Using PBE in GPAW 26.7.0, we calculate the surface energy of one candidate at a time, looking among 11 films that contain gallium for one that gives 0.591 J/m² within 0.020 J/m². The table below lists the mean nearest-neighbour distance of each candidate, taken from earlier calculations.

```
candidate         crystal structure    film  mean nearest-neighbour distance (Å)
Ga5Sb2As3(100)                   C2  18.8 Å                               2.5511
AlGa4As5(010)                    Cm   8.2 Å                               2.4747
MnGaGe(001)                  P4/nmm  11.7 Å                               2.6009
CaGa2C2(110)                   P2/m   7.7 Å                               2.0742
AlGaInAs3(100)                 Imm2   6.2 Å                               2.5258
Ga3InAs4(010)                    Cm   6.2 Å                               2.5024
Ga2Au(110)             antifluorite   8.8 Å                               2.6921
CaAl2GaAs(11-20)               P3m1   4.2 Å                               2.6378
Ga2BAs3(11-20)                 P3m1   3.9 Å                               2.2198
LiGaS2(110)                   I-42d   8.0 Å                               2.2927
Na2LiGaAs2(110)                Cmce   4.6 Å                               2.6200
```

Earlier results for films that contain gallium show that those with a larger mean nearest-neighbour distance mostly have a higher surface energy. We can use this to guide our choice.

We start with Ga2Au(110). The calculation gives 0.651 J/m².

We are above the target, so we go to CaAl2GaAs(11-20), whose mean nearest-neighbour distance of 2.6378 Å is smaller. This gives 0.626 J/m².

A linear estimate from the last two results suggests a mean nearest-neighbour distance of about 2.5618 Å. Among the crystals still left, Ga5Sb2As3(100) is nearest, at 2.5511 Å. Its result is 0.715 J/m².

The result for Ga5Sb2As3(100) moved away from the target, against the rule of thumb. So the mean nearest-neighbour distance is not all that counts, and we go on with the search. We are above the target, so we go to AlGa4As5(010), whose mean nearest-neighbour distance of 2.4747 Å is smaller. This gives 0.584 J/m².

This is within the tolerance of the target, so this crystal is the one we were looking for.